Among 11 crystals that contain nitrogen, a crystal is sought whose density is 12.088 g/cm³ ± 0.200 g/cm³. Candidates are calculated one by one with PW91 in VASP. Values of mean atomic mass, already known for all candidates, are as follows.

| candidate | structure | mean atomic mass (u) |
|---|---|---|
| GaN | wurtzite | 42 |
| GaAlN2 | P-4m2 | 31 |
| GaN | zinc blende | 42 |
| ZnGeN2 | R3m | 42 |
| ScAl2InN4 | P-42m | 34 |
| TaN | zinc blende | 97 |
| VWN2 | P3m1 | 66 |
| BN | zinc blende | 12 |
| AlB2N3 | I-4m2 | 15 |
| AlN | rock salt | 20 |
| AlN | zinc blende | 20 |

Among crystals that contain nitrogen, a higher mean atomic mass has in earlier results mostly gone with a higher density. The choice of candidates follows this rule.

1. The first candidate is AlN (zinc blende), with a density of 3.197 g/cm³.
2. Too low. Next: TaN, with a higher mean atomic mass (97 u). Result: 11.969 g/cm³.

This crystal is the one sought, and the search ends after two runs.